This search looks for the share of Al replaced by Ga that gives Al2AsP (R3m) a density of 3.4 g/cm³, to within 0.1 g/cm³. Each run is a PET-OMat-S calculation in UPET. Calculations are available only at 0, 25, 50, 75 and 100 %.

The first run is made at 75 %. The result is 4.2 g/cm³. The value is too high. With only one run, the direction is unclear. A run at 100 % gives 4.6 g/cm³. By a linear estimate, the target lies at about 25 %. The run is made at 25 %, the nearest possible setting. It yields 3.4 g/cm³. The search ends at 25 %. The value there is 3.4 g/cm³, which meets the target.

Each run described above is listed below. The rows follow the order of the runs.

| share replaced (%) | density (g/cm³) |
|---|---|
| 75 | 4.2 |
| 100 | 4.6 |
| 25 | 3.4 |